**Search over biaxial strain in the (001) plane for a target mean nearest-neighbour distance in ZnIn2Se4 (Aem2)**

The question here is at which biaxial strain in the (001) plane the mean nearest-neighbour distance of ZnIn2Se4 (Aem2) reaches 2.5372 Å, within 0.0010 Å. We answer it with calculations using PET-MAD-S 1.6 in UPET 0.3.1. Keep in mind that runs exist for -2.4, -1.2, 0, +1.2 and +2.4 % only.

A first calculation at 0 % yields 2.5237 Å. Given that the value is too low and that stretching a crystal usually moves its atoms apart, the appropriate next setting is +1.2 %. It yields 2.5305 Å. A straight line through the two latest points meets the target at roughly +2.4 %, so the next run is at the nearest available setting, +2.4 %. It yields 2.5376 Å. That is close enough to the target of 2.5372 Å, and the search ends after three runs.